We wanted to find the biaxial strain in the (0001) plane at which the band gap of GeBi4Te7 (P-3m1) came to 0.326 eV, within 0.008 eV, and answered this with vdW-DF-cx calculations in SIESTA 5.4.2. Only 0, +1, +2 and +3 % were open to calculation, so the answer had to be chosen from among these values.

Starting at 0 %, we found 0.444 eV. With the first run at the end of the available range and its result too high, every remaining candidate lay on one side. We took +1 % next and obtained 0.382 eV. Drawing a straight line through the last two results, we estimated the target at about +1.9 %. We ran at +2 %, the nearest available setting, and obtained 0.326 eV. With the result inside the tolerance around the target of 0.326 eV, the search finished after three runs.